This search covers 10 crystals with the rock-salt structure. The goal is a density of states near the Fermi level of 0.57 states/eV per atom, within 0.01 states/eV per atom. Candidates are calculated one at a time with rSCAN in GPAW. The crystal structures were relaxed beforehand with PBEsol. The following table gives the known mean atomic mass of every candidate.

| candidate | mean atomic mass (u) |
|---|---|
| InAs | 94.87 |
| InP | 72.90 |
| ScP | 37.97 |
| NbN | 53.46 |
| TiN | 30.94 |
| LaTe | 133.25 |
| ScSe | 61.96 |
| LaS | 85.48 |
| LaSe | 108.94 |
| NiSe | 68.83 |

We know something about crystals with the rock-salt structure from earlier results. Their mean atomic mass and density of states near the Fermi level mostly rise together. So a candidate with a higher mean atomic mass likely has a higher density of states near the Fermi level.

LaS is calculated first. Its density of states near the Fermi level is 0.52 states/eV per atom. We are below the target. Next is InAs, with a higher mean atomic mass of 94.87 u. Its result is 0.52 states/eV per atom. This is too low. So we pick a crystal with a higher mean atomic mass: LaSe, with 108.94 u. It gives 0.57 states/eV per atom. The result is close enough to the target. This crystal is the answer.